Which of 10 crystals of space group Cmmm that contain tungsten has a density of 6.02 g/cm³, within 0.40 g/cm³? The density is calculated for one candidate at a time with r2SCAN in VASP.

The candidates and their mean atomic mass, which is already known, are given below.

<table>
<tr><th>candidate</th><th>mean atomic mass (u)</th></tr>
<tr><td>WMoS2O2</td><td>62.7</td></tr>
<tr><td>FeW</td><td>119.8</td></tr>
<tr><td>Nb3WO8</td><td>49.2</td></tr>
<tr><td>NbReW</td><td>154.3</td></tr>
<tr><td>ReWO6</td><td>58.3</td></tr>
<tr><td>WSiGe</td><td>94.9</td></tr>
<tr><td>NbAl6W</td><td>54.8</td></tr>
<tr><td>ScWO4</td><td>48.8</td></tr>
<tr><td>NbW3</td><td>161.1</td></tr>
<tr><td>W3MoSi8</td><td>72.7</td></tr>
</table>

In earlier results for crystals of space group Cmmm that contain tungsten, the mean atomic mass and the density mostly rise together, so that a higher mean atomic mass tends to accompany a higher density. This informs the choice of candidate. Calculation begins with ReWO6, which gives 6.51 g/cm³. The last value being too high, NbAl6W follows, with a lower mean atomic mass of 54.8 u. It returns 5.97 g/cm³. This crystal therefore meets the requirement, and the search concludes after two runs.